Among 8 crystals of space group Pna2_1, which one has a lattice parameter a of 5.2523 Å, within 0.0600 Å? To answer this, we calculate the lattice parameter a with SevenNet-l3i5+D3(BJ) in SevenNet, one candidate after another. The table gives the mean atomic mass of each candidate. These values are known in advance.

| candidate | mean atomic mass (u) |
|---|---|
| ZnGeN2 | 41.5 |
| LiGaSe2 | 58.7 |
| AlAgO2 | 41.7 |
| MgGeN2 | 31.2 |
| LiInSe2 | 69.9 |
| LiAlSe2 | 48.0 |
| SiO2 | 20.0 |
| MgSiN2 | 20.1 |

Among crystals of space group Pna2_1, a higher mean atomic mass mostly goes with a larger lattice parameter a. We use this to guide the search. The search starts with LiAlSe2, which gives 6.8091 Å. The value is too high. A lower mean atomic mass is called for, so SiO2 comes next (20.0 u). The result is 5.0258 Å. A straight line through the two latest results suggests a mean atomic mass of about 23.6 u. Since MgSiN2 lies nearest, at 20.1 u, it is calculated next. The value is 5.2651 Å. The search is complete after three runs. This is the crystal sought.